**Matching a target mean nearest-neighbour distance within crystals that contain zirconium**

Target: a mean nearest-neighbour distance of 2.080 Å, within 0.030 Å, among 13 crystals that contain zirconium. Candidates are computed in turn with CHGNet 0.3.0 in the chgnet package. The table gives the known mean atomic mass for every candidate.

| candidate | structure | mean atomic mass (u) |
|---|---|---|
| ZrO2 | P4_2/nmc | 41 |
| ZrSnO4 | P2/c | 46 |
| ZrV | CsCl type | 71 |
| SrZrO3 | Cmcm | 45 |
| Zr3SiO8 | P2/m | 36 |
| SrZrHfSnO6 | R3m | 57 |
| ZrTi2O6 | C2 | 31 |
| ZrIr2MoSi2 | Pmc2_1 | 105 |
| Ce2ZrO6 | I4/mmm | 52 |
| ZrHfSi2O8 | C222 | 38 |
| Ba2ZrHfO6 | Fm-3m | 64 |
| KZr2FeO6 | P4/mmm | 37 |
| BaSrZrHfO6 | R-3m | 59 |

Earlier results for crystals that contain zirconium show that a higher mean atomic mass mostly goes with a larger mean nearest-neighbour distance, which guides the choice.

Starting with ZrHfSi2O8, the calculated mean nearest-neighbour distance is 1.850 Å. The result is too low. Next comes SrZrHfSnO6, whose mean atomic mass is higher (57 u). It gives 2.136 Å. A straight line through the two latest results reaches the target at a mean atomic mass of about 53 u. Next is Ce2ZrO6, the closest left at 52 u, giving 2.303 Å. Ce2ZrO6 breaks the rule of thumb and moves away from the target. Since mean atomic mass is not all that counts, the search goes on. To come down, the next choice is ZrO2, whose mean atomic mass of 41 u is lower. It gives 2.099 Å. With this result the search has found its crystal, after four runs.